The aim here is to find, among 11 crystals that contain hafnium, one with a bulk modulus of 106.97 GPa to within 7.00 GPa. Each candidate gets its own SevenNet-l3i5+D3(BJ) calculation in SevenNet, one after the other. For each candidate, the volume per atom is known from calculations done before. The values are:

| candidate | structure | volume per atom (Å³) |
|---|---|---|
| HfSi2PbN4O2 | P1 | 14.23 |
| HfSe2 | CdI2 type | 24.49 |
| Ba3Hf2SnO9 | P-3m1 | 14.52 |
| Sr2HfTiO6 | P4mm | 13.11 |
| HfSn2Se5S | Cm | 25.00 |
| SrHf2PbO6 | Pmm2 | 14.16 |
| BaLa2HfO6 | P2_1/c | 16.43 |
| HfSn3Se6S2 | P3m1 | 24.88 |
| MgHf2CdO6 | R3 | 12.29 |
| HfGe5N8 | R-3m | 10.65 |
| ZrHfGe2O8 | I-4 | 10.54 |

We lean on earlier results for crystals that contain hafnium, in which a larger volume per atom mostly goes together with a lower bulk modulus.

1. Starting with HfSn3Se6S2, we get a bulk modulus of 33.12 GPa.
2. Since we fell short, the next candidate is BaLa2HfO6, whose volume per atom is smaller at 16.43 Å³. It comes out at 108.08 GPa.

That matches the target of 106.97 GPa, so this crystal is our answer and the search is done.